# Picking one of the crystals that contain nickel by its shear modulus

Using EAM in LAMMPS 22 Jul 2025, we calculate the shear modulus of 13 crystals that contain nickel, one at a time, until we find one at 32.87 GPa within 2.00 GPa.

For each candidate, the volume per atom is already known from earlier calculations. The values are collected in the following table.

```
candidate,volume per atom (Å³)
Fe3Ni4Pd4Pt (Pmm2),12.671
FeNi7 (Cmmm),10.977
Fe2Co3Ni3 (Fmmm),11.177
CoNi12PdPt2 (Fmm2),11.433
FeCoNiPt (P4/mmm),11.863
CoNiPt (P2/m),12.034
Al7Ni (C2/m),15.212
Fe3Co3Ni3Pd2Pt (Pm),12.097
Co2NiAg (I4/mmm),12.870
Co2Ni3Cu2 (Cm),11.218
Fe5Ni4AgPt2 (Pmm2),12.210
FeCoNi4Pt3 (Cm),11.925
Fe3NiAu4 (P2/m),14.088
```

When choosing among crystals that contain nickel, it helps that a larger volume per atom has mostly gone with a lower shear modulus in earlier results for such crystals. We let this guide the search. The search opens with CoNiPt, whose calculated shear modulus is 53.69 GPa. We are too high, which points to a crystal with a larger volume per atom. With 12.870 Å³, Co2NiAg fits, and it gives 41.60 GPa. Too high. The next candidate should have a larger volume per atom, so we pick Fe3NiAu4, with 14.088 Å³, and get 39.28 GPa. That is too high, so next we take a crystal with a larger volume per atom: Al7Ni, whose volume per atom is 15.212 Å³. It gives 32.89 GPa. This crystal matches the target of 32.87 GPa, so the search ends after four runs.